# Screening of crystals of space group C2/m for a chosen Debye temperature

Goal: a Debye temperature of 510.4 K (tolerance 10.0 K) among 12 crystals of space group C2/m. Method: MACE-MPA-0 in MACE 0.3.16, one candidate per run. Earlier calculations provide the volume per atom for all candidates. I list them here.

```
candidate   volume per atom (Å³)
Y2Si2O7                   13.453
ZrTi2MoSi4                15.952
MgCdSe2O8                 14.020
Si5C                      16.875
LaYRu4Sb4                 21.391
Zr5WN6                    11.872
Ge3SnTe4                  28.401
Na3Y2ScO6                 13.582
YAl2Cu3O6                 11.883
Mg6Se5S                   20.295
HfPtSn2Se8                26.902
Zr4HfN5                   12.127
```

I guide the choice by a trend seen in earlier results for crystals of space group C2/m: those with a larger volume per atom mostly have a lower Debye temperature.

1. I began with Mg6Se5S, whose Debye temperature I calculated as 399.6 K.
2. Since the value falls short of the target, I took ZrTi2MoSi4, whose volume per atom is smaller at 15.952 Å³. The result was 441.0 K.
3. The result is below the target. Next came Y2Si2O7, with a smaller volume per atom of 13.453 Å³, which gave 539.4 K.
4. The two latest results, joined by a straight line, point to a volume per atom of roughly 14.189 Å³. I chose MgCdSe2O8, whose volume per atom of 14.020 Å³ is closest, and got 365.4 K.
5. To bring the value up, I picked Na3Y2ScO6, with a smaller volume per atom (13.582 Å³), and got 517.2 K.

With this result inside the tolerance, I have found the crystal, after five runs.